**Tuning the volume per atom of AlInCu2O4 (C2/m) through the strain along [010] under uniaxial stress**

To find the strain along [010] under uniaxial stress that gives AlInCu2O4 (C2/m) a volume per atom of 11.506 Å³ (within 0.010 Å³), I ran VASP 6.6.1 with LDA at several settings. Keep in mind that the settings are limited to -1.6, -0.8, 0, +0.8 and +1.6 %.

I began with a run at 0 %. It came out at 11.473 Å³. The value is too low. From physics, stretching a crystal usually gives it more volume. So the next run uses +1.6 %. The result is 11.578 Å³. A straight line through the two latest results hits the target near +0.50 %. The nearest setting is +0.8 %, and there the result was 11.526 Å³. 0 % and +0.8 % are neighbours among the settings. The target of 11.506 Å³ lies between their results, but neither is within the tolerance. The closest is +0.8 %, with 11.526 Å³. A straight line between the two reaches the target at about +0.50 %.